Which of the crystals that contain aluminium has the required minimum direct gap

The task is to find a crystal with a minimum direct gap of 2.389 eV, within 0.100 eV, among 14 crystals that contain aluminium. The minimum direct gap of each candidate is computed separately with LDA in ABINIT. The geometries used here come from an earlier relaxation with PBEsol.

Each candidate's mean atomic mass, known in advance, is given below.

| candidate | mean atomic mass (u) |
|---|---|
| Ca2AlSbO6 (Fm-3m) | 32.5 |
| YAlSe3 (R-3c) | 70.6 |
| VAlO4 (P-42_1m) | 23.7 |
| Y3AlO6 (R3) | 39.0 |
| GaAlSb2 (I-42d) | 85.1 |
| AlBAs2 (P-4m2) | 46.9 |
| SrHfAl2O6 (P4/mmm) | 41.6 |
| Al2GaAsP2 (P3m1) | 43.4 |
| AlGa4As5 (I-4) | 68.0 |
| InAlN2 (I-42d) | 42.5 |
| Ba2AlSbO6 (Fm-3m) | 51.9 |
| ScAlB2N4 (Pm) | 18.7 |
| ScAl3N4 (Pm-3m) | 22.7 |
| Al4GaBN6 (P3m1) | 22.7 |

In earlier results for crystals that contain aluminium, crystals with a higher mean atomic mass mostly have a smaller minimum direct gap. This rule, which applies to crystals that contain aluminium, directs the search.

1. We begin with VAlO4 and obtain 1.097 eV.
2. This is too low, so a crystal with a lower mean atomic mass is tried next: ScAlB2N4, whose mean atomic mass is 18.7 u. It gives 2.354 eV.

This is the required crystal. The search took two runs.